**Which of the crystals of two elements has the wanted band gap**

Which of 10 crystals of two elements has a band gap of 2.67 eV, within 0.20 eV? We calculate the band gap one candidate at a time with rSCAN in Quantum ESPRESSO 7.5. Before the calculations, the structures were relaxed with PBE. The mean atomic mass of each candidate is already known:

```json
[
  {"candidate": "SiO2", "structure": "fluorite", "mean atomic mass (u)": 20.0},
  {"candidate": "MgO", "structure": "rock salt", "mean atomic mass (u)": 20.2},
  {"candidate": "SiO2", "structure": "P3_121", "mean atomic mass (u)": 20.0},
  {"candidate": "NiPd", "structure": "CsCl type", "mean atomic mass (u)": 82.6},
  {"candidate": "CoSi", "structure": "zinc blende", "mean atomic mass (u)": 43.5},
  {"candidate": "CuO", "structure": "rock salt", "mean atomic mass (u)": 39.8},
  {"candidate": "AgCl", "structure": "wurtzite", "mean atomic mass (u)": 71.7},
  {"candidate": "AgCl", "structure": "rock salt", "mean atomic mass (u)": 71.7},
  {"candidate": "K2S3", "structure": "Cmc2_1", "mean atomic mass (u)": 34.9},
  {"candidate": "TiZn3", "structure": "Cu3Au type", "mean atomic mass (u)": 61.0}
]
```

For crystals of two elements, those with a higher mean atomic mass mostly have a smaller band gap. We use this to choose the next candidate.

1. First candidate: SiO2 (P3_121), with 6.19 eV.
2. Since the result is too high, the next candidate has a higher mean atomic mass: TiZn3, at 61.0 u, giving 0.00 eV.
3. From the last two results, a straight line gives about 43.3 u for the mean atomic mass. We take CoSi (43.5 u) and get 0.00 eV.
4. The value is below the target. We move to a lower mean atomic mass and try MgO (20.2 u), which gives 5.21 eV.
5. The linear estimate is a mean atomic mass of about 31.6 u. The closest remaining candidate is K2S3, at 34.9 u, which gives 1.50 eV.

Summary: no hit. Expected mean atomic mass: between 20.2 u and 34.9 u, based on the results and the search rule. Untried candidates in that range: none. Closest result: K2S3, with 1.50 eV.